Finding the share of Sn replaced by W that gives SnO2 (rutile) a chosen volume per atom

We want the volume per atom of SnO2 (rutile) at 11.260 Å³, within 0.090 Å³. Calculations with r2SCAN in the unnamed code tell us which share of Sn replaced by W achieves this. The answer has to come from a fixed set of settings, because runs are possible only at 0, 25, 50, 75 and 100 %.

We start with 25 % and obtain 12.052 Å³. The result is above the target. To find the direction, we run at 75 % as well, and obtain 11.470 Å³. If we draw a straight line through the last two results, it hits the target near 93 %. At 100 %, the nearest setting, we obtain 10.998 Å³. No available setting meets the tolerance. The target of 11.260 Å³ falls between 75 % and 100 %, of which 75 % comes closer with 11.470 Å³. Interpolating linearly between them, we expect the target at roughly 86 %.